Question: which of 15 crystals of space group P3m1 has a volume per atom of 20.834 Å³, within 0.500 Å³? Volume per atom was calculated one candidate at a time with LDA in SIESTA. Candidates with their known mean atomic mass:

```
candidate    mean atomic mass (u)
Si8GeC7                     23.84
Nb3Ge2Sn3C4                 69.01
Zn3Pb3Te5Se                127.89
MgCdHgS3                    72.25
Re2SeS3                     91.26
Pt2TeSe3                   125.78
Al5InN6                     27.81
SnPbCO                      88.48
VMoSeS3                     53.67
GePb8C7                    113.39
Pt2Te3S                    134.17
ReWSe3S                    106.50
Li3Ag3H5Br                  35.78
AlAgS2                      49.74
Ge2Sn2SeS7                  57.17
```

For crystals of space group P3m1, previous results show a trend: higher mean atomic mass, mostly larger volume per atom. The choice of candidates follows it. First candidate: Al5InN6, with a volume per atom of 11.006 Å³. That is below target. Next is Re2SeS3, with a higher mean atomic mass of 91.26 u. Result: 16.967 Å³. Linear estimate from the last two points: mean atomic mass about 132.42 u. Nearest candidate left: Pt2Te3S at 134.17 u. Result: 22.034 Å³. From a straight-line estimate the target should lie at a mean atomic mass of about 124.01 u. Next is Pt2TeSe3 (125.78 u), giving 21.125 Å³. This crystal meets the target within the tolerance. Total: four runs.